For InTe (I4/mcm), the aim was to find the share of In replaced by Ga at which the volume per atom reaches 31.5 Å³, to within 0.2 Å³. The calculations were made with PET-MAD-S 1.6 in UPET 0.3.1. As it stands, we can compute results at 0, 25, 50, 75 and 100 % and at no other settings.

The starting point was 25 %, where the result was 32.2 Å³. The result is too high, but a single run cannot indicate the direction. A second run at 0 % gave 33.2 Å³. A linear estimate based on the last two runs gives about 43 %, so I took the nearest available setting, 50 %. It gave 31.0 Å³. The search ends without a suitable setting. Between the neighbouring settings 25 % and 50 %, the results enclose 31.5 Å³, yet both fall outside the tolerance. The nearest is 50 %, at 31.0 Å³, and linear interpolation places the target at roughly 40 %.